## Selecting from crystals that contain zinc by effective electron mass

Among 13 crystals that contain zinc, one with an effective electron mass of 0.107 mₑ (tolerance 0.020 mₑ) is sought. Candidates are calculated one after the other with PBEsol in VASP 6.6.1. Previous calculations have established the minimum direct gap of each candidate. These values are collected here.

| candidate | structure | minimum direct gap (eV) |
|---|---|---|
| ZnPb2O3 | C2/m | 1.9 |
| ZnCu2GeS4 | I-4 | 0.6 |
| Zn6Te3Se2S | Pm | 0.9 |
| Sr2ZnTeO6 | C2/m | 1.7 |
| CaZnO2 | P-4m2 | 1.9 |
| Zn4TeS3 | P-4m2 | 1.1 |
| Zn4SiSnO8 | I-4 | 1.8 |
| BaZn2F6 | P-3m1 | 4.2 |
| Zn2AlIn3O8 | R-3m | 1.6 |
| Mg3Zn3Cd2S8 | Cmm2 | 2.1 |
| Mg5Zn3Se7S | R3m | 1.6 |
| Mg3ZnSe4 | C2/m | 1.1 |
| ZnBeO2 | I-42d | 2.7 |

Among crystals that contain zinc, a larger minimum direct gap has mostly gone together with a larger effective electron mass in earlier results. The search uses this as a guide.

1. For ZnPb2O3, the first crystal calculated, the result is 0.719 mₑ.
2. The result lies above the target. We therefore move to a smaller minimum direct gap and calculate Zn6Te3Se2S (0.9 eV), which yields 0.098 mₑ.

This crystal is the one sought, and the search ends with two runs in total.